# Ge3SnO8 (P2): finding the share of Ge replaced by Hf that gives a chosen lattice parameter c

This section determines the share of Ge replaced by Hf at which Ge3SnO8 (P2) attains a lattice parameter c of 4.892 Å, with a tolerance of 0.020 Å. All runs use r2SCAN in VASP 6.6.1. The settings open to calculation are 0, 33.3, 66.7 and 100 %.

Starting at 33.3 %, we obtain 5.035 Å. This is too high. One run does not show which way to go, so a second run follows at 0 %. It gives 4.903 Å. The tolerance is satisfied. The search therefore ends.